For SrTiO3 (cubic perovskite), the volume per atom depends on the strain along [001] under uniaxial stress. Runs with LDA in Quantum ESPRESSO find the strain along [001] under uniaxial stress that gives 11.41 Å³, within 0.01 Å³. Runs are possible only at -3, -2, -1 and 0 %.

Run 1 is at 0 %. It gives 11.48 Å³. The value is too high. We know that stretching a crystal usually gives it more volume. So we move to −2 %. The result is 11.36 Å³. A linear estimate from the last two runs gives about −1.2 %. The run is made at −1 %, the nearest setting. Result: 11.42 Å³. At −1 %, the result is 11.42 Å³. The target is met after three runs.

Each run described above appears in the table, in the order in which it was made.

| strain (%) | volume per atom (Å³) |
|---|---|
| 0 | 11.48 |
| −2 | 11.36 |
| −1 | 11.42 |